**A search over the thickness of a film with (11-20) faces for a target band gap in MgCdSe2 (R3m)**

The question here is at which thickness of a film with (11-20) faces the band gap of MgCdSe2 (R3m) reaches 1.98 eV, within 0.01 eV. Calculations with PBE in the unnamed plane-wave code answer it. Keep in mind that we can only run the calculations at 4.3, 6.5, 8.6 and 10.8 Å, so the answer has to be one of those settings.

I started at 8.6 Å, which gives 1.95 eV. Too low so far. To see which way the value moves, a second run was made at 6.5 Å, with the result 1.98 eV. This is close enough to the target of 1.98 eV, and the search ends after two runs.